# Matching a set change in volume per atom within a group of point defects in crystals that contain tungsten

Task: find which of 11 point defects in crystals that contain tungsten has a change in volume per atom of -1.0 % within 0.2 %, calculating the change in volume per atom with rev-vdW-DF2 in VASP for one candidate at a time. From earlier calculations, the candidates have the following distances to the site's neighbours.

| candidate | crystal structure | defect | mean distance to neighbours (Å) |
|---|---|---|---|
| ZrWSb2Cl2 | P-6m2 | 25% Se | 2.616 |
| TaWS4 | P-6m2 | As-doped, cell of 24 atoms | 2.646 |
| TiWTe4 | P-6m2 | As-doped, cell of 24 atoms | 2.558 |
| NbWTe2Se2 | P3m1 | 12.5% As | 2.557 |
| VWTe2S2 | P-6m2 | In-doped, cell of 24 atoms | 2.625 |
| TiWMoS6 | P3m1 | 4.17% As | 2.553 |
| NbWSe4 | P-3m1 | Ta-doped, cell of 36 atoms | 2.595 |
| WSnTe4 | P-6m2 | Bi-doped, cell of 24 atoms | 3.167 |
| W2TeSe2S | P3m1 | 12.5% P | 2.392 |
| WMoTeS3 | P3m1 | Sb-doped, cell of 24 atoms | 2.595 |
| WMoSe2S2 | P-6m2 | P-doped, cell of 24 atoms | 2.435 |

Earlier results for point defects in crystals that contain tungsten show that those with a larger distance to the site's neighbours mostly have a larger change in volume per atom. This guides the choice.

For NbWTe2Se2 with 12.5% As, tried first, the change in volume per atom comes out at -0.1 %. To come down, the search turns to a smaller distance to the site's neighbours: P-doped WMoSe2S2 (distance to the site's neighbours 2.435 Å) yields -0.9 %. This matches -1.0 % within the tolerance, so this crystal is the one looked for.